## Which of the crystals that contain copper has the wanted elastic constant C12

The task is to find, among 13 crystals that contain copper, one whose elastic constant C12 equals 30.5 GPa within 3.0 GPa. Calculations with PET-MAD-S 1.6 in UPET are done one candidate at a time. For each candidate, the formation energy has already been calculated. We collect these values here.

```
candidate    structure  formation energy (eV/atom)
NbCu3S4          P-43m                     -0.7400
MgCuP           P4/nmm                     -0.4966
CsRbInCuCl6      F-43m                     -1.6256
InCuAuSn          P3m1                     -0.1092
CuAu2Bi        Heusler                      0.2351
CuAgPdSb         F-43m                      0.0091
Cu2AuAsTe4       P-42m                     -0.0224
TlCuSn2P4          I-4                     -0.0609
CuAuSnSb          P3m1                     -0.0411
Al5Cu           I4/mcm                     -0.0353
Cs2CuBiF6       P4/mmm                     -2.4277
Cu5Mo           P6_322                      0.2851
Cu4AuSn          F-43m                      0.0390
```

Among crystals that contain copper, a higher formation energy mostly goes with a higher elastic constant C12. We use this to guide the search.

The first candidate is Cu5Mo. Its elastic constant C12 comes out as 149.1 GPa.

Too high. We move to a lower formation energy and select Cs2CuBiF6, with -2.4277 eV/atom. There the value is 30.8 GPa.

The search is complete after two runs. This is the crystal sought.